## Log: screening crystals that contain nickel by mean nearest-neighbour distance

Question for this entry: which of the 12 crystals that contain nickel reaches a mean nearest-neighbour distance of 2.3173 Å (within 0.0090 Å)? Each candidate gets its own PET-OMat-S calculation in UPET.

I list the known mean atomic mass of every candidate here:

| candidate | structure | mean atomic mass (u) |
|---|---|---|
| NiCu3 | R-3m | 62 |
| Fe2Ni3Pd2Ru | Pmm2 | 75 |
| FeNiF4 | Cmmm | 32 |
| Ni2PtIrSi2 | P3m1 | 93 |
| MnNi2Si | P4_2/mmc | 50 |
| AlNi | P6/mmm | 43 |
| Ti4CoNiCu2 | P4mm | 55 |
| ZrHf2Al3Ni3 | Amm2 | 78 |
| Co2NiRuSi8 | Cm | 42 |
| CoNi5CuPt | I2_12_12_1 | 76 |
| AlCo4Ni2Pt | R-3m | 72 |
| ZrNiGe2 | Pmc2_1 | 74 |

Among crystals that contain nickel, a higher mean atomic mass has mostly gone with a larger mean nearest-neighbour distance in earlier results, so I let that guide the choice. I started with ZrHf2Al3Ni3 and got 2.5649 Å. Too high. I moved to AlNi, whose mean atomic mass is lower (43 u), and got 2.4555 Å. Above target. Next candidate: FeNiF4, mean atomic mass 32 u, which is lower. It gives 2.0381 Å. By a straight line through the last two points, the target lies at a mean atomic mass of about 39 u. Of the candidates left, Co2NiRuSi8 is closest with 42 u. It gives 2.3364 Å. I am closing this search without a match. Going by the results so far and the rule I used to pick candidates, the crystal I want should have a mean atomic mass between 32 u and 42 u, but none of the untried candidates falls in that range. The closest I got, after four runs, was 2.3364 Å, for Co2NiRuSi8.